The search covers 10 crystals of four elements. Target: an elastic constant C11 of 102.46 GPa, tolerance 1.00 GPa. Each candidate is calculated separately with Stillinger-Weber in LAMMPS. Candidate mean nearest-neighbour distances from earlier calculations are tabulated below.

| candidate | structure | mean nearest-neighbour distance (Å) |
|---|---|---|
| Cd5Te2Se2S | R3m | 2.64 |
| Zn4Hg4Te5S3 | P3m1 | 2.55 |
| Cd6TeSeS4 | R3 | 2.56 |
| Cd8Te3Se4S | P3m1 | 2.62 |
| Cd6TeSe3S2 | P31m | 2.59 |
| Hg8Te2Se3S3 | P3m1 | 2.60 |
| ZnCd5Se4S2 | R3 | 2.50 |
| Zn2Cd4Se3S3 | P3m1 | 2.48 |
| Cd3Hg2Te3Se2 | R3m | 2.70 |
| Zn6CdTe4Se3 | R3m | 2.55 |

Among crystals of four elements, mean nearest-neighbour distance and elastic constant C11 mostly move in opposite directions in earlier results: a larger mean nearest-neighbour distance goes with a lower elastic constant C11. The search uses this. The search starts with Zn4Hg4Te5S3, which gives 86.74 GPa. The last value is too low. Moving to a smaller mean nearest-neighbour distance, the next candidate is Zn2Cd4Se3S3, with 2.48 Å. It gives 116.43 GPa. A straight line through the last two results places the target at a mean nearest-neighbour distance of about 2.51 Å. Of the remaining candidates, ZnCd5Se4S2 is nearest, at 2.50 Å, and gives 103.05 GPa. This crystal is the one sought. The search is complete.